Finding the biaxial strain in the (10-10) plane that gives Ba2PCl (R-3m) the wanted band gap

At which biaxial strain in the (10-10) plane does the band gap of Ba2PCl (R-3m) reach 1.51 eV, within 0.01 eV? Calculations with AM05 in SIESTA 5.4.2 are used to find out. No setting other than -1.5, 0, +1.5 and +3 % is available for a run.

Starting at 0 %, the calculation returns 1.46 eV. A second point is needed, as the first is too low and says nothing about the trend. At +1.5 % the value is 1.49 eV. By a linear estimate from the two most recent runs, the target lies at about +2.5 %. At +3 %, the nearest available setting, the result is 1.51 eV. The target was 1.51 eV. This result is within the tolerance, so no further run is needed.